Runs with PBE0@PBE in GPAW 26.7.0 are used to find the strain along [010] under uniaxial stress at which Zr3HfO8 (C2/m) reaches a minimum direct gap of 6.214 eV. A deviation of up to 0.009 eV is accepted. These calculations start from structures relaxed with PBEsol. Calculations are available only at -4.5, -3, -1.5 and 0 %.

The first run is at 0 %. It gives 6.399 eV. A value that is too high came from the first run. That run used a setting at the end of the range. The remaining candidates all lie on one side. -1.5 % comes next. The result is 6.384 eV. The value moved toward the target but did not reach it. A run further on, at -3 %, gives 6.317 eV. A linear estimate gives about -5.3 %. The run is made at -4.5 %, as close as the settings allow. The result is 6.218 eV. This value is close enough to the target. The search is complete.

The table below lists all runs described above, in the order in which they were made.

```
strain (%)  minimum direct gap (eV)
0                             6.399
-1.5                          6.384
-3                            6.317
-4.5                          6.218
```